The question is which of 10 ruthenium-doped crystals has a substitution energy of 6.936 eV, within 0.300 eV. I calculated candidates one at a time using PBE in VASP.

The distance to the site's neighbours of each candidate is already known from earlier calculations, and I list it in the table below.

```
candidate	crystal structure	defect	mean distance to neighbours (Å)
Ir	fcc	Ru-doped, cell of 27 atoms	2.72
KNbO3	R3m	Ru-doped, cell of 35 atoms	1.91
Co3NiSi8	Fmmm	Ru-doped, cell of 24 atoms	2.42
MoN	P6_3mc	Ru-doped, cell of 32 atoms	2.22
GaInSb2	P-4m2	Ru-doped, cell of 32 atoms	2.57
Mo	bcc	Ru-doped, cell of 32 atoms	2.76
NaLiNb2O6	R3	Ru-doped, cell of 40 atoms	1.90
CoSi	CsCl type	Ru-doped, cell of 32 atoms	2.48
GaCo	CsCl type	Ru-doped, cell of 32 atoms	2.53
Pt	fcc	Ru-doped, cell of 27 atoms	2.78
```

I chose the next candidate using a trend from earlier results for ruthenium-doped crystals: where the distance to the site's neighbours is larger, the substitution energy is mostly lower.

The search starts at Ru-doped Pt, whose substitution energy is 0.163 eV.

Below the target, so I went to a smaller distance to the site's neighbours. Ru-doped KNbO3 (1.91 Å) gives 7.004 eV.

This crystal fits the target within the tolerance, and I stopped the search after two runs.